Calculations with SIESTA at the RPBE level were used to find the share of Te replaced by Bi for which the distance to the site's neighbours of BeTe (wurtzite) lies within 0.010 Å of 2.576 Å. Only a fixed set of settings could be run, namely 0, 5.56, 12.5 and 25 %.

At 12.5 %, the first calculation yielded 2.550 Å. Too low a value and no indication of direction led to a second run, at 0 %, which yielded 2.466 Å. Moving in that direction increased the distance from the target, so the next setting was 25 %, on the other side. It gave 2.617 Å. This search found no suitable setting. For the neighbouring settings 12.5 % and 25 %, the results lie on either side of 2.576 Å, each outside the tolerance. I take 12.5 %, at 2.550 Å, as the closest, and linear interpolation suggests about 17.4 %.

For reference, every run mentioned in this article appears in the table below, in the sequence in which it was made.

```
share replaced (%)  mean distance to neighbours (Å)
12.5                                          2.550
0                                             2.466
25                                            2.617
```